This search looks for the biaxial strain in the (0001) plane that brings the birefringence of Al3InO6 (R3) to -0.0131. A deviation of up to 0.0020 is accepted. All runs use PBEsol in VASP. The set of possible settings was limited to -2, -1, 0, +1 and +2 %.

A first calculation at 0 % returns -0.0271. This is too low. One run does not show which direction to go, so a second run is made at +2 %. It gives -0.0418. A linear estimate from the last two points puts the target near −1.9 %. We run at −2 %, the closest setting available. The result is -0.0100. The results at −2 % and 0 % bracket the target. So −1 %, which lies in between, is tried next. The result is -0.0186. The settings −2 % and −1 % are neighbours, and their results bracket the target of -0.0131. Both results miss the tolerance. The closest result, -0.0100, comes from −2 %. Interpolating linearly between the two gives an estimate of about −1.6 %.